**Volume per atom of TiNbPb2O6 (P4/mmm) as a function of pressure**

The aim here is to find the pressure at which TiNbPb2O6 (P4/mmm) has a volume per atom of 12.323 Å³, within 0.030 Å³. The volume per atom was calculated with PET-OMAD-S in UPET. The setting can take only the values 0, 2.5, 5 and 10 GPa, and no other values were available for the calculations.

A first run at 0 GPa gives 12.667 Å³.
At this point the value is too high. It is known that pressure lowers the volume per atom. Following this, we chose 2.5 GPa, which gives 12.495 Å³.
A straight line through the last two runs reaches the target at about 5.0 GPa. The nearest available setting is 5 GPa, which gives 12.336 Å³.
With this, the target of 12.323 Å³ is met within the tolerance, and the search is finished after three runs.